Finding a crystal with a given maximum gap near the Fermi level among boron-doped crystals

The aim is to find a crystal among 12 boron-doped crystals whose maximum gap near the Fermi level is 0.82 eV, accurate to 0.09 eV. Candidates are run one at a time with PBEsol in GPAW 26.7.0. Earlier calculations give the following changes in volume per atom for the candidates.

```
candidate  crystal structure                                                             defect  change in volume (%)
ZnAlGaS4                 I-4                                          B-doped, cell of 35 atoms                 −3.06
Si3Sn2C5                 R3m                                          B-doped, cell of 30 atoms                 −2.09
Cs2SiF6                Fm-3m                                          B-doped, cell of 36 atoms                 −1.09
Si3Ge5                    Cm                                          B-doped, cell of 32 atoms                 −2.68
Ga3AlAs4               P-43m                                          B-doped, cell of 32 atoms                 −3.04
GeC                   P6_3mc  B-doped, −2% biaxial strain in the (0001) plane, cell of 32 atoms                 −1.09
Si7Ge6C                   R3                                          B-doped, cell of 28 atoms                 −2.80
Zn3Cd2S5                 R3m                                          B-doped, cell of 30 atoms                 −1.81
MgZnGe2O6                 R3                                          B-doped, cell of 40 atoms                 −0.76
Si3Ge7                   R3m                                          B-doped, cell of 30 atoms                 −2.88
Si5Ge7                  P3m1                                          B-doped, cell of 36 atoms                 −2.54
SiGe3                  P-4m2                                          B-doped, cell of 32 atoms                 −2.73
```

Among boron-doped crystals, a larger change in volume per atom has mostly gone with a larger maximum gap near the Fermi level in earlier results. We use this to choose the next candidate.

The first candidate is B-doped MgZnGe2O6, and its maximum gap near the Fermi level comes out as 2.64 eV.

Too high, then, so we look for a smaller change in volume per atom and pick B-doped Zn3Cd2S5 (−1.81 %). The result is 1.02 eV.

The linear estimate from the last two results is a change in volume per atom of about −1.94 %. The closest remaining candidate is B-doped Si3Sn2C5, at −2.09 %, which gives 0.85 eV.

The result meets the target of 0.82 eV, so this is the crystal we wanted.